Maximum zone-centre phonon frequency without LO shift of LiC (Immm) as a function of biaxial strain in the (001) plane

The question is: what biaxial strain in the (001) plane brings the maximum zone-centre phonon frequency without LO shift of LiC (Immm) to 1868.3 cm⁻¹, to within 2.0 cm⁻¹? The calculations use PBEsol in VASP. Only the following settings can be used in a run: -2.4, -1.2, 0, +1.2 and +2.4 %.

We start at 0 %. The result is 1886.5 cm⁻¹. Too high. A single run does not say which way to change the setting, so the next run is at -1.2 %. It gives 1895.6 cm⁻¹. A straight line through the last two runs reaches the target at about +2.4 %. The nearest available setting is +2.4 %, and it gives 1869.4 cm⁻¹. This lies within the tolerance around the target, and the search is complete after three runs.